We vary the share of P replaced by Sb for ZnGeP2 (I-42d). The goal is a formation energy of -0.1229 eV/atom, within 0.0100 eV/atom. The calculations use PBEsol in the unnamed plane-wave code. The calculations can be done only at 0, 25, 50, 75 and 100 %.

The first run is at 0 %. It gives -0.2136 eV/atom.

The first run used the setting at one end of the range, and its result was too low. Only settings on one side of it are left. The next run uses 25 %. It gives -0.1184 eV/atom. This result matches -0.1229 eV/atom within the tolerance. So the search is complete.